Using PET-OMAD-S in UPET, we search for the biaxial strain in the (001) plane at which the volume per atom of Mg4Te3Se (Cm) equals 31.02 Å³, give or take 0.06 Å³. Calculations are available only at -1.5, 0, +1.5 and +3 %, so the answer has to be one of these settings.

Starting at 0 %, we find 31.39 Å³. Because stretching a crystal usually gives it more volume and the current value is too high, the search moves to -1.5 %. The result there is 30.98 Å³.

Since this is within the tolerance of the target value, the search is complete after two runs. For the record, interpolating between the runs gives about -1.35 % as the setting for exactly 31.02 Å³.